This search covers 16 crystals that contain zinc and looks for a longitudinal speed of sound of 8.237 km/s within 0.200 km/s, using MACE-MPA-0 as implemented in MACE for one candidate after another. We have the mean atomic mass for all candidates in hand. Here it is.

```
candidate,structure,mean atomic mass (u)
Zn2AgBO4,I-42m,39.18
ZnHgC2O6,R-3,38.60
Zn2RhRu,Heusler,83.69
ZnAlGaSe4,I-4,68.28
Zn4SiGe3N8,P1,38.72
Zn2CdHgS4,P-42m,71.50
ZnCd4Te5,Imm2,115.30
SrHfZnCd3Sb4,Pm,115.58
MgZn2O3,P6_3mc,33.84
ZrZn2Al,P4/mmm,62.24
ZnCuO2,P3m1,40.23
Nb6ZnSn,Pm-3,92.69
Mg3Zn5Te8,Pm,88.79
Zn2Hg3Te5,Imm2,137.05
MgZnSi2O6,R3,24.18
Mg4Zn3O7,C2/m,28.95
```

Among crystals that contain zinc, a higher mean atomic mass mostly goes with a lower longitudinal speed of sound, according to earlier results. This tells us where to look first. The first candidate is Zn4SiGe3N8. Its longitudinal speed of sound comes out as 7.407 km/s. Since we fell short, we look for a lower mean atomic mass. MgZnSi2O6, at 24.18 u, gives 8.252 km/s. That meets the target of 8.237 km/s within the tolerance, and the search stops here.